Search among crystals that contain scandium for a target elastic constant C11

The question was which of 16 crystals that contain scandium came to an elastic constant C11 of 266.5 GPa, within 10.0 GPa. Candidates were calculated one after the other with PET-OMat-S in UPET.

The table below records the volume per atom of the candidates, taken from earlier calculations.

| candidate | structure | volume per atom (Å³) |
|---|---|---|
| Sc2FeBiO6 | R3 | 12.52 |
| ScBO3 | R-3c | 10.28 |
| Sc5Ga2N7 | R-3m | 11.04 |
| Sc2Te2Se | P-6m2 | 30.90 |
| ScAlIn2N4 | R3m | 11.50 |
| ScGaBi2O6 | R3 | 13.30 |
| Sc2GeTe | I-42d | 32.45 |
| ScTiInC | P-6m2 | 16.81 |
| ScHfAl | P4/nmm | 21.97 |
| Li2ScTiRh4 | R-3m | 14.18 |
| ScPb3B3 | R3m | 23.29 |
| ScFe3B2 | P6/mmm | 10.59 |
| ScInN2 | P4/mmm | 12.33 |
| KLi6Sc | R-3m | 27.67 |
| ScS | NiAs type | 18.19 |
| Y3Mg4Sc | Im-3m | 26.41 |

Guide for the choice: in earlier results for crystals that contain scandium, those with a larger volume per atom mostly had a lower elastic constant C11.

A first calculation on ScFe3B2 gave an elastic constant C11 of 303.6 GPa. Since the value was too high, the next candidate needed a larger volume per atom. Sc2FeBiO6, at 12.52 Å³, was run and gave 260.3 GPa. The value fell within the tolerance, so the search ended with this crystal.